Which of 10 crystals that contain calcium reaches an effective electron mass of 0.88 mₑ, within 0.02 mₑ? To answer this, the effective electron mass is calculated with PBE in VASP, one candidate after another.

The band gap of each candidate, known from earlier calculations, is listed in the following table.

| candidate | band gap (eV) |
|---|---|
| CaZrSeO2 (Amm2) | 1.869 |
| Na5SrCaP3 (I-4m2) | 0.653 |
| SrCaZrHfO6 (I-4) | 3.954 |
| CaY4CdSe8 (F-43m) | 1.260 |
| SrCaHf2O6 (P4/mmm) | 3.706 |
| Ca2TiSiO6 (P4/mmm) | 2.187 |
| BaCaZr2O6 (Pmm2) | 3.258 |
| CaSc2SnO6 (R3) | 3.432 |
| Ba3CaCl8 (Pm-3m) | 4.751 |
| CaMg2Sb2 (P-3m1) | 0.799 |

Earlier results for crystals that contain calcium show that those with a larger band gap mostly have a larger effective electron mass, and this trend guides the choice of candidates.

The search begins with CaZrSeO2, whose effective electron mass comes out as 0.46 mₑ.

This falls short of the target, and the search therefore turns to a crystal with a larger band gap, namely SrCaZrHfO6 (3.954 eV). Its result is 0.87 mₑ.

This crystal thus meets the target of 0.88 mₑ, which concludes the search.